**Search of films that contain molybdenum for a wanted density of states near the Fermi level**

Which of these 15 films that contain molybdenum has a density of states near the Fermi level of 1.971 states/eV per atom, give or take 0.030 states/eV per atom? One candidate at a time, PBE calculations in VASP answer that. From earlier calculations, the mean nearest-neighbour distance of each candidate is already known:

| candidate | crystal structure | film | mean nearest-neighbour distance (Å) |
|---|---|---|---|
| TaNb2W2Mo(010) | – | 9 Å, Ta at the surface | 2.7363 |
| HfMoSi(001) | Pnma | 8.1 Å | 2.5807 |
| Al4RuMo(100) | Cmmm | 4.5 Å | 2.6089 |
| MoSiGe(110) | I4mm | 9.3 Å | 2.5706 |
| HfMoC(11-20) | P3m1 | 6.3 Å | 2.0946 |
| W4Mo(010) | Fmmm | 4.5 Å | 2.5970 |
| Pt2Mo(001) | Immm | 4.2 Å | 2.7734 |
| W5Mo(010) | Cmmm | 6.7 Å | 2.6954 |
| Mo2C(010) | Pbcn | 6.1 Å | 2.0750 |
| Mo2N(10-10) | P6_3/mmc | 5.0 Å | 2.0932 |
| Ag2Mo3(001) | – | 8 Å, Ag at the surface | 2.7812 |
| Mo2AsP(010) | Pmc2_1 | 12.8 Å | 2.4390 |
| CoMoSi(110) | half-Heusler | 3.9 Å | 2.2689 |
| Rh3Mo(0001) | P6_3/mmc | 6.6 Å | 2.6374 |
| VMoAs2(10-10) | P-3m1 | 11.4 Å | 2.4689 |

The choice is guided by a trend seen in earlier results for films that contain molybdenum: a larger mean nearest-neighbour distance mostly goes with a higher density of states near the Fermi level.

First up is HfMoSi(001), which gives 0.638 states/eV per atom.

With the last result too low, Pt2Mo(001) follows (mean nearest-neighbour distance 2.7734 Å, which is larger), and it gives 1.975 states/eV per atom.

Close enough: this is the crystal that was wanted.